At which biaxial strain in the (001) plane does the minimum direct gap of Ga2AsP (P-4m2) come to 0.950 eV, within 0.007 eV? We answer this with LDA calculations in FLEUR MaX-R8.1. Before these calculations, we relax the crystal structures with PBEsol. Runs are available at -3, -2, -1 and 0 % and at no other setting.

Our first run uses 0 % and returns 0.902 eV. Because the first run sits at an extreme setting and falls short of the target, every remaining candidate lies on one side of it. The next run uses -2 % and yields 0.993 eV. The linear estimate from the last two runs points to about -1.1 %, so we run at -1 %, the closest available setting. It yields 0.949 eV. This is within the tolerance, so the search ends.